For Bi2Se3 (R-3m), we look for the pressure that gives a volume per atom of 25.352 Å³, accepting a deviation of 0.100 Å³. The runs are done with VASP 6.6.1 at the PBE+D3(BJ) level. Keep in mind that calculations are possible at 0, 1.5, 3 and 6 GPa and at no other settings.

Run 1 is made at 0 GPa. Result: 28.195 Å³. Known from physics: pressure lowers the volume per atom. With the current value too high, the search moves to 3 GPa and obtains 26.526 Å³. The last two runs, joined by a straight line, point to roughly 5.1 GPa. At 6 GPa, the nearest setting available, the result is 25.390 Å³. That is close enough to the target, and no further run is needed.